Which of the crystals that contain silicon meets the electronic permittivity requirement

The goal is an electronic permittivity of 3.33, within 0.10, and the candidates are 13 crystals that contain silicon. Calculations with LDA in Quantum ESPRESSO are done for one candidate at a time. The structures used here come from an earlier relaxation with PBEsol. For each candidate, the minimum direct gap has been calculated before. These values are collected in the table below.

\begin{tabular}{lrr}
\hline
candidate & structure & minimum direct gap (eV) \\
\hline
Si3N4 & Fd-3m & 3.30 \\
Si3N4 & P6\_3/m & 4.31 \\
Cs2SiF6 & Fm-3m & 7.02 \\
SiO2 & P3\_121 & 5.90 \\
Si3N4 & I-43d & 4.09 \\
SiO2 & P3\_221 & 5.90 \\
Rb2SiF6 & Fm-3m & 7.03 \\
SiC & zinc blende & 4.51 \\
SiO2 & P4\_12\_12 & 5.38 \\
SiGeO4 & Cmmm & 3.04 \\
SiO2 & I4\_1/amd & 6.79 \\
Si2N2O & Cmc2\_1 & 4.87 \\
Si5GeN8 & F-43m & 3.45 \\
\hline
\end{tabular}

Earlier results for crystals that contain silicon show that those with a larger minimum direct gap mostly have a lower electronic permittivity. This guides the choice of candidates.

The first candidate is Rb2SiF6, and its electronic permittivity comes out at 1.97. The result is below the target. We therefore move to a crystal with a smaller minimum direct gap, namely SiO2 (P3_121) (5.90 eV), which gives 2.50. A straight line through the last two results puts the target at a minimum direct gap of about 4.13 eV. Of the candidates left, Si3N4 (I-43d) comes nearest, at 4.09 eV, and it gives 4.70. From the last two results, a straight line reaches the target at a minimum direct gap of roughly 5.22 eV. The remaining candidate closest to this is SiO2 (P4_12_12), at 5.38 eV, and it gives 2.27. A linear estimate puts the target at a minimum direct gap of about 4.82 eV. Of the remaining crystals, Si2N2O comes closest with 4.87 eV, and its calculation gives 3.39. That value is close enough to 3.33, so this crystal is the one sought, found after five runs.